We want to find the thickness of a film with (010) faces at which MoSiGe (Cmmm) has a mean nearest-neighbour distance of 2.6146 Å, allowing 0.0008 Å either way. Each run is a calculation with MACE-MPA-0 in MACE 0.3.16. Runs are available at 4, 8.1, 12.1 and 16.2 Å and at no other settings.

We start at 4 Å and get 2.5620 Å. The value from the first run, made at the end of the range, is too low. The remaining settings all lie on one side, so 8.1 Å comes next. It yields 2.6030 Å. That was a step the right way but too small. Going on to 12.1 Å gives 2.6120 Å. Since the last step helped but fell short, the next run is at 16.2 Å, further along. It gives 2.6141 Å. This is within the tolerance of the target, so the search ends here after four runs.